We searched for the pressure at which LiCdH2 (P4/mmm) had a volume per atom of 11.83 Å³, allowing a deviation of 0.09 Å³. All runs used r2SCAN in GPAW 26.7.0. We could only run calculations at 0, 2.5, 5 and 10 GPa, so we limited the search to these settings.

We began with a run at 5 GPa, which gave 10.77 Å³. At this point the value was too low. We knew that pressure lowers the volume per atom, so we chose 2.5 GPa as the next setting, on the side that this pointed to. It gave 11.23 Å³. From the last two points, a straight line gave about -0.8 GPa for the target. The nearest available setting was 0 GPa. It gave 11.81 Å³. The value lay within the tolerance, and the search was complete after three runs.